Finding a crystal with a target density among crystals of two elements

The task is to find which of 13 crystals of two elements has a density of 2.76 g/cm³, within 0.40 g/cm³. The density is calculated for one candidate at a time with PW91 in SIESTA 5.4.2.

We already have the mean atomic mass for all candidates, as listed here.

| candidate | structure | mean atomic mass (u) |
|---|---|---|
| MgW2 | cubic Laves | 131 |
| Mg2Ge | antifluorite | 40 |
| SiGe | P-3m1 | 50 |
| WN | wurtzite | 99 |
| NiCu3 | Cu3Au type | 62 |
| TaAl3 | I4/mmm | 65 |
| MgS | P6_3mc | 28 |
| HfO2 | Pca2_1 | 70 |
| PdSi | rock salt | 67 |
| BaSi2 | CdI2 type | 64 |
| BAs | rock salt | 43 |
| MgCl2 | rutile | 32 |
| Na2Se | antifluorite | 42 |

For crystals of two elements, earlier results suggest that the density is mostly higher when the mean atomic mass is higher. The choice of candidates follows this trend.

1. The search begins with NiCu3, whose density is 8.99 g/cm³.
2. Too high, so we choose a lower mean atomic mass. The next candidate is MgS (28 u), which gives 1.98 g/cm³.
3. Fitting a straight line to the last two results places the target at a mean atomic mass of about 32 u. MgCl2, at 32 u, is the closest of those left, and its result is 2.30 g/cm³.
4. The result is below the target. We move to a crystal with a higher mean atomic mass, Mg2Ge at 40 u, and obtain 3.00 g/cm³.

This crystal therefore meets the target of 2.76 g/cm³, and the search is complete after four runs.